The aim is to find the thickness of a film with (110) faces at which the surface energy of MgSiP2 (I-42d) reaches 0.748 J/m², within 0.006 J/m². This is determined with MACE-MPA-0 calculations in MACE 0.3.16. Runs are available at 4.1, 8.1, 12.2 and 16.2 Å and at no intermediate or further settings.

The first calculation is done at 8.1 Å and gives 0.854 J/m².

The first value exceeds the target. To find which way to go, 4.1 Å is tried next, which gives 0.749 J/m².

This is sufficiently close to the target of 0.748 J/m², so the search ends after two runs.